This search determined the strain along [001] under uniaxial stress at which the transverse strain of GaP (zinc blende) equalled -0.5 % within 0.1 %, using r2SCAN in the unnamed plane-wave code. Calculations could be carried out only at -1.6, -0.8, +0.8 and +1.6 %.

The run at -0.8 % came first and gave 0.2 %.
It was known that a crystal that is stretched in one direction usually shrinks across it. As the value was too high, +1.6 % was chosen next, and it gave -0.5 %.
This was within the tolerance, and the search ended.